Search over biaxial strain in its plane for WSe2 (single layer): the mean nearest-neighbour distance should come to 2.5261 Å within 0.0007 Å. Calculations: PET-OMAD-S+D3(BJ), UPET. Runs are limited to -1.2, 0, +1.2 and +2.4 %.

First run at 0 %: 2.5308 Å. Current value: too high. It is known that stretching a crystal usually moves its atoms apart. This points to -1.2 % as the next setting, and it gives 2.5265 Å. That lies close enough to the target of 2.5261 Å, and the search stops here after two runs.